There are 15 films with (11-20) faces to choose from. We want one with an ionisation energy of 4.963 eV, give or take 0.100 eV. Each candidate is calculated in turn with WC in SIESTA. A separate method, PBE, was used earlier to relax the crystal structures. Earlier calculations supply one number per candidate: its band gap. The table gives these numbers.

<table>
<tr><th>candidate</th><th>crystal structure</th><th>film</th><th>band gap (eV)</th></tr>
<tr><td>Li2TaNbO6(11-20)</td><td>R-3</td><td>5.2 Å</td><td>3.52</td></tr>
<tr><td>SrGa2H2(11-20)</td><td>P-3m1</td><td>4.4 Å</td><td>0.31</td></tr>
<tr><td>Ca2ClF3(11-20)</td><td>R3m</td><td>3.9 Å</td><td>5.87</td></tr>
<tr><td>GaBP2(11-20)</td><td>P3m1</td><td>7.1 Å</td><td>0.95</td></tr>
<tr><td>Mg3HgSeS3(11-20)</td><td>P3m1</td><td>8.3 Å</td><td>2.23</td></tr>
<tr><td>GaAlP2(11-20)</td><td>R3m</td><td>5.8 Å</td><td>0.45</td></tr>
<tr><td>CaBe2CS(11-20)</td><td>P3m1</td><td>6.9 Å</td><td>1.96</td></tr>
<tr><td>AgSnTeSe(11-20)</td><td>R3m</td><td>8.4 Å</td><td>0.23</td></tr>
<tr><td>AlGa2P3(11-20)</td><td>P3m1</td><td>3.9 Å</td><td>2.00</td></tr>
<tr><td>TiSiC2(11-20)</td><td>P3m1</td><td>8.0 Å</td><td>0.74</td></tr>
<tr><td>MgCd2Te2Se(11-20)</td><td>P3m1</td><td>9.1 Å</td><td>1.79</td></tr>
<tr><td>Zn5Te3Se2(11-20)</td><td>R3m</td><td>4.3 Å</td><td>2.73</td></tr>
<tr><td>In2SbP(11-20)</td><td>P3m1</td><td>6.7 Å</td><td>0.72</td></tr>
<tr><td>LiNbO3(11-20)</td><td>R3c</td><td>7.8 Å</td><td>2.95</td></tr>
<tr><td>AlBSbAs(11-20)</td><td>R3m</td><td>7.8 Å</td><td>0.32</td></tr>
</table>

The choice follows a trend seen in earlier results for films with (11-20) faces. In these crystals, the ionisation energy mostly rises with the band gap. A larger band gap usually means a higher ionisation energy.

First up is MgCd2Te2Se(11-20), with an ionisation energy of 5.589 eV.

Too high. GaBP2(11-20) has a smaller band gap, namely 0.95 eV, so it comes next. It gives 5.147 eV.

A straight line through the last two results puts the target at a band gap of about 0.60 eV. Of the crystals left, In2SbP(11-20) comes closest, at 0.72 eV. It gives 4.936 eV.

The result is within the tolerance of the target value. This crystal is the answer.